## Ta3W3N4 (P4mm): solving for the strain along [110] under uniaxial stress that yields a given volume per atom

At what strain along [110] under uniaxial stress does Ta3W3N4 (P4mm) reach a volume per atom of 11.53 Å³, to within 0.01 Å³? To find out, we run PBEsol calculations in SIESTA at several settings. The set of settings that can be run is fixed to -1, -0.5, 0, +0.5 and +1 %.

At −0.5 %, the first calculation comes out at 11.50 Å³. We know that stretching a crystal usually gives it more volume. With the current value too low, the workflow steps to +0.5 % and obtains 11.57 Å³.

A straight line through the last two runs reaches the target at about −0.07 %. The nearest available setting is 0 %, which gives 11.53 Å³. That meets the target: at 0 %, the value is 11.53 Å³. The search took three runs.